### The biaxial strain in the (100) plane at which Al4Te2SeS (Pm) attains a specified minimum direct gap

This brief records a search for the biaxial strain in the (100) plane that brings the minimum direct gap of Al4Te2SeS (Pm) to 1.452 eV, to within 0.005 eV, using LDA as implemented in GPAW. The geometries were not optimised in these runs but taken from relaxations performed with PBE. Calculations are available only at the following settings: -0.5, 0, +0.5 and +1 %.

The run at −0.5 % returns 1.485 eV. An extreme setting was used for the first run, and the resulting value exceeded the target. The remaining settings all lie on one side of it. Of these, 0 % came next and gave 1.450 eV.

This lies within the tolerance, and the search ends here. An interpolation between the runs places the exact value of 1.452 eV at approximately −0.029 %.